Reaching a chosen mean nearest-neighbour distance in Zn5Te2Se2S (Cm) by adjusting share of Zn replaced by Cd

The question here concerns Zn5Te2Se2S (Cm): what share of Zn replaced by Cd brings its mean nearest-neighbour distance to 2.656 Å, give or take 0.010 Å? Calculations with PBE, carried out in CP2K 2026.2, provide the answer. Runs can be made at 0, 20, 60, 80 and 100 %, but not at values in between or beyond these.

Starting at 100 %, we obtain 2.683 Å.
An extreme setting was used for the first run, and the value it produced is too high. This leaves settings on one side only, and the natural next step is 80 %. That run gives 2.613 Å.
Between the neighbouring settings 80 % and 100 % the result passes the target of 2.656 Å, but neither of them lands within the tolerance. The search therefore stops here, with 100 % as the closest setting at 2.683 Å. Drawing a straight line between the two results, one would expect to hit the target at about 92 %.